Calculations with Tersoff, run in LAMMPS, were used to find the pressure that brings the density of SiGe15 (Pm) to 5.353 g/cm³, allowing a deviation of 0.009 g/cm³. For this question the available runs cover 0, 1, 2 and 3 GPa only.

The first run, at 0 GPa, gives 5.166 g/cm³. Given that pressure raises the density, a result that is too low calls for a move toward 2 GPa. The run there gives 5.295 g/cm³.

A straight line through the last two runs reaches the target at about 2.9 GPa. The nearest available setting is 3 GPa, which gives 5.355 g/cm³. The value is close enough to the target of 5.353 g/cm³, which ends the search after three runs.